I search 10 crystals of space group P-6m2 that contain chlorine for a density of 4.7 g/cm³, within 0.1 g/cm³, calculating each candidate in turn with PBE in the unnamed code. Below, each candidate is listed with its mean atomic mass, which I already have.

```
candidate    mean atomic mass (u)
Mg2BrCl3                       39
Ti2Pb2P3Cl3                    71
Sc2Fe2N3Cl3                    35
Mn2In2N3Cl3                    49
Mn2PCl                         44
Sc2Co2N3Cl3                    36
Mn2AsCl                        55
Mn2BiCl                        89
Mn2SbCl                        67
CsRbNi2Cl6                     55
```

I choose the next candidate using a trend seen earlier for crystals of space group P-6m2 that contain chlorine: where the mean atomic mass is higher, the density is mostly higher as well.

First I calculate Mn2SbCl and get 4.9 g/cm³. That is too high, so I take a crystal with a lower mean atomic mass next: Mn2AsCl, whose mean atomic mass is 55 u. It gives 4.7 g/cm³. This crystal meets the target, and I end the search.